We next determine the share of Ga replaced by Al that gives GaIn3TeSe3 (P3m1) a density of 5.493 g/cm³, within 0.010 g/cm³, through a series of PET-MAD-S 1.6+D3(BJ) calculations in UPET. Runs are available at 0, 33.3, 66.7 and 100 % and at no other settings.

The first run, at 66.7 %, gives 5.297 g/cm³. This is too low. We needed a second point to see which direction helps and chose 33.3 %, which gives 5.394 g/cm³. Since the previous step had not gone far enough, we moved further in the same direction, to 0 %, which gives 5.494 g/cm³. This is close enough to 5.493 g/cm³ to satisfy the tolerance, and the search stops at this point. By interpolation between the runs, the setting for exactly 5.493 g/cm³ is about 0.3 %.